This search looked for the biaxial strain in its plane that brought the effective electron mass of Sb2SeSI2 (single layer) to 0.43 mₑ, within 0.01 mₑ, using PBE+D3(BJ) calculations in Quantum ESPRESSO 7.5. The calculations could be set up only at the following settings: -3, 0, +1.5 and +3 %.

The starting point was +1.5 %, where the value came out as 0.45 mₑ.

The value was above the target. With only one run the direction was unknown, so a second run followed at 0 %, giving 0.47 mₑ.

A linear estimate from the last two runs put the target at about +3.0 %, so the next run was at +3 %, the closest setting available. It gave 0.43 mₑ.

The result matched the target of 0.43 mₑ within the tolerance, and no further runs were made.